Consider FeTe2 (Pnnm). Calculations with PET-OMat-S in UPET 0.3.1 are used to find the strain along [010] under uniaxial stress at which its uniaxial stress equals 1.71 GPa, to within 0.40 GPa. The setting cannot be varied freely here, because results can be obtained at -2, -1, +1 and +2 % and at no other values.

Starting at +2 %, we find 3.62 GPa. At this stage the value is too high. It is known that more stretching needs more tensile stress, and so the setting +1 % should bring the value closer to the target. The run gives 1.84 GPa. This falls within the tolerance, and with it the search ends after two runs in all.